The isotopically pure lattice thermal conductivity at 300 K of K2S (antifluorite) depends on the pressure, and the task is to find the setting at which it equals 4.02 W/(m K) within 0.20 W/(m K). All calculations use PBEsol in Quantum ESPRESSO. For this question, the available settings are 0, 1.5, 3 and 6 GPa. Runs at any setting in between cannot be made.

The first calculation, at 6 GPa, gives 7.58 W/(m K). The search began at one of the two extreme settings, and the value obtained there was too high. This leaves only the settings on a single side as options, and 1.5 GPa was run next. It gave 5.92 W/(m K). The last step went in the right direction but not far enough, so the next run is made further on, at 0 GPa. It gives 3.96 W/(m K). This is within the tolerance, and the search ends here after three runs.